The question is at which biaxial strain in the (0001) plane the mean nearest-neighbour distance of CrFe3O6 (R3) reaches 1.9892 Å, within 0.0020 Å. I answered it with PET-OMat-S calculations in UPET. We can run the calculations at -2, -1, 0, +1 and +2 % and at no other setting.

Starting at -1 %, the result is 1.9805 Å.
So far the value is too low. The next setting follows from the fact that stretching a crystal usually moves its atoms apart, which points to +1 %. Its result is 2.0003 Å.
The straight line through the two most recent points crosses the target at about -0.1 %. Running at 0 %, the nearest option, gives 1.9901 Å.
With this result inside the tolerance, the search is complete after three runs.